## Selecting from crystals that contain gallium by their band gaps

Calculations with PBEsol, carried out in the unnamed plane-wave code for one candidate after another, are used to find which of 15 crystals that contain gallium has a band gap of 0.883 eV within 0.100 eV.

As a guide, the known mean atomic mass of each candidate is collected in the table that follows.

```
candidate           mean atomic mass (u)
CaAl2Ga2 (P-3m1)                    46.7
HfZn3AlGa2 (P1)                     77.3
GaInGeO4 (R3m)                      45.9
AlGaIn2Se6 (R3)                     80.0
AlGaSbP (Pmm2)                      62.4
GaCuS2 (Pmn2_1)                     49.3
Al2GaInSbAs3 (Cm)                   73.1
Ga5InP6 (P3m1)                      54.1
Ga3SbN4 (Cm)                        48.4
AlGa2InAs3N (Cm)                    65.0
Gd2GaAu2Sb (P-6m2)                 150.0
GdY3Ga4O12 (Pm)                     44.7
Ga5Sb3As2 (Imm2)                    86.4
Zn2GaAgTe4 (I-42m)                 102.3
AlGa2InO6 (R3)                      37.7
```

For crystals that contain gallium, earlier results link a higher mean atomic mass to a smaller band gap in most cases. The choice of the next candidate follows this rule.

For Ga5Sb3As2, the first candidate, the calculation gives 0.000 eV. With the last value too low, AlGaSbP is taken next, as its mean atomic mass (62.4 u) is lower. The calculation yields 0.240 eV. Being too low, the value points to a lower mean atomic mass. Accordingly, GaInGeO4 (45.9 u) is calculated next, giving 0.814 eV. Here the target of 0.883 eV is met, and the crystal in question has been found after three runs.